Aim: find which of 17 crystals of four elements has a band gap of 1.515 eV, within 0.100 eV. The band gap is calculated with PBE0 in VASP, one candidate at a time. The crystal structures were relaxed beforehand with PBEsol, a different method.

The mean atomic mass is already known for each candidate:

```json
[
  {"candidate": "Cs2InAgF6 (Fm-3m)", "mean atomic mass (u)": 60},
  {"candidate": "SiGe3Sn2N8 (Pm)", "mean atomic mass (u)": 43},
  {"candidate": "ZnAu2GeS4 (I-42m)", "mean atomic mass (u)": 83},
  {"candidate": "ScAlGa2Se6 (R3)", "mean atomic mass (u)": 69},
  {"candidate": "AlGaIn2As4 (Pmm2)", "mean atomic mass (u)": 78},
  {"candidate": "MgZn4HgO6 (Cm)", "mean atomic mass (u)": 49},
  {"candidate": "Hf2TiPb3O9 (P3m1)", "mean atomic mass (u)": 78},
  {"candidate": "Al2In4Sb3P3 (P3m1)", "mean atomic mass (u)": 81},
  {"candidate": "BaSrTi2O6 (Amm2)", "mean atomic mass (u)": 42},
  {"candidate": "Mg4TeSeS2 (P3m1)", "mean atomic mass (u)": 46},
  {"candidate": "MgSc4ZnSe8 (F-43m)", "mean atomic mass (u)": 64},
  {"candidate": "YScGaN3 (Cm)", "mean atomic mass (u)": 41},
  {"candidate": "Ga3AsPN (P2_1)", "mean atomic mass (u)": 55},
  {"candidate": "CdHgSeS (P3m1)", "mean atomic mass (u)": 106},
  {"candidate": "Mg3ZnSi4N8 (P1)", "mean atomic mass (u)": 23},
  {"candidate": "Ba3ZrTi2O9 (P4/mmm)", "mean atomic mass (u)": 50},
  {"candidate": "ScAlGaN3 (P3m1)", "mean atomic mass (u)": 31}
]
```

For crystals of four elements, earlier results link mean atomic mass and band gap. A higher mean atomic mass mostly comes with a smaller band gap. The choice below follows this.

Cs2InAgF6 is calculated first. The band gap is 4.763 eV. Too high. So the next candidate has a higher mean atomic mass. This is CdHgSeS, at 106 u. Result: 1.456 eV. It meets the target of 1.515 eV within the tolerance. The search stops after two runs.